Which of these 11 crystals with the Heusler structure reaches a transverse speed of sound of 2.33 km/s (within 0.09 km/s)? We check one candidate after another with PET-OMat-S calculations in UPET 0.3.1. We already have the mean atomic mass for each candidate, so we list it here:

```
candidate  mean atomic mass (u)
TiGa2Ag                   73.80
ZnNi2Pb                   97.49
Ti2VPt                    85.44
MgNi2Sb                   65.86
CrAlFe2                   47.67
AlGaRu2                   74.71
Mn2ReSn                  103.70
Mn2FeCo                   56.16
MgNi2Sn                   65.10
TaAlFe2                   79.91
FeOs2Sn                  138.75
```

Earlier results for crystals with the Heusler structure show that those with a higher mean atomic mass mostly have a lower transverse speed of sound. We use that to pick the next candidate. Our first calculation is for CrAlFe2. The result is 3.91 km/s. To bring the value down, we choose a crystal with a higher mean atomic mass, namely ZnNi2Pb (97.49 u). The result is 1.22 km/s. From the last two results, a straight line suggests a mean atomic mass of about 76.93 u. Among the remaining crystals, AlGaRu2 with 74.71 u is closest. It gives 3.18 km/s. Drawing a straight line through the last two points, the target should be near a mean atomic mass of 84.59 u. We take Ti2VPt (85.44 u), the nearest one left, and get 2.34 km/s. This is close enough to the target of 2.33 km/s, so the search ends with this crystal after four runs.